The isotopically pure lattice thermal conductivity at 300 K of MoS2 (P6_3/mmc) is to be brought to 80.6 W/(m K), with a tolerance of 0.6 W/(m K), by varying the strain along [1-100] under uniaxial stress. All values are obtained from r2SCAN+D3(BJ) calculations in VASP 6.6.1. It is assumed that runs are possible at -3, -2, -1 and 0 % and at no other settings.

First, the calculation is carried out at 0 %. The result is 78.6 W/(m K). The first run is made at an extreme setting and yields a value that is too low. The remaining settings all lie on one side of it, so -2 % is chosen next. The result is 83.2 W/(m K). A straight-line estimate from the last two runs gives approximately -0.9 %. The nearest possible setting, -1 %, is taken, and a value of 81.8 W/(m K) results. Between -1 % and 0 %, which are neighbours among the available settings, the result passes through 80.6 W/(m K). Neither value is within the tolerance, however. The setting -1 % comes closest, giving 81.8 W/(m K). If a straight line is drawn between the two results, the target is met at about -0.6 %.